# Search over biaxial strain in the (0001) plane for a target isotopically pure lattice thermal conductivity at 300 K of LiCoO2 (R-3m)

For LiCoO2 (R-3m), the question is which biaxial strain in the (0001) plane gives an isotopically pure lattice thermal conductivity at 300 K of 32.5 W/(m K) within 0.6 W/(m K). Each run is a PBEsol calculation in VASP. The answer is limited to the computed settings, which are -1.5, -0.75, 0, +0.75 and +1.5 %.

A first calculation at 0 % yields 29.6 W/(m K).

Too low so far. A second run at -1.5 % fixes the direction and gives 35.1 W/(m K).

A linear estimate through the last two points gives about -0.79 %, so the next run is at -0.75 %. It yields 32.3 W/(m K).

The result meets the target of 32.5 W/(m K) within the tolerance. The search is complete.